Our aim was to locate the biaxial strain in the (001) plane at which ZrNiSn (half-Heusler) has an in-plane stress of -2.9 GPa, allowing a deviation of 0.6 GPa, and we did this through a series of LDA calculations in CP2K. The set of settings we were able to run comprises -2, -1, +1 and +2 % and nothing else.

Our starting point was +1 %, where the calculation gave 3.0 GPa. Since more stretching needs more tensile stress, and the value found so far was too high, the search shifted to -1 %, where the result was -3.3 GPa. That is close enough to the target of -2.9 GPa, and no further runs were needed.